**Matching a target volume per atom within crystals of space group R-3m**

The search covers 11 crystals of space group R-3m. The goal is a volume per atom of 31.4 Å³ within 0.9 Å³, calculated for each candidate in turn with SevenNet-l3i5+D3(BJ) in SevenNet. The table below lists the mean atomic mass of every candidate, which is already known.

| candidate | mean atomic mass (u) |
|---|---|
| RbLaO2 | 64.1 |
| Zn2AlIn3O8 | 45.0 |
| Ge3SnBi4O14 | 63.5 |
| MgZnO2 | 30.4 |
| YSc4N5 | 33.9 |
| Sb2Te3 | 125.3 |
| HfSi5N8 | 30.8 |
| CsNaI2O8 | 44.8 |
| Bi8Te9 | 165.9 |
| Bi2S3 | 102.8 |
| SrZn3O4 | 43.5 |

The choice follows a trend from earlier results for crystals of space group R-3m. Where the mean atomic mass is higher, the volume per atom is mostly larger as well.

The search begins with Bi2S3. The calculation yields a volume per atom of 25.1 Å³. That is too low, so the next candidate has a higher mean atomic mass: Sb2Te3, with 125.3 u. It gives 31.4 Å³. That matches the target of 31.4 Å³, and the search ends after two runs.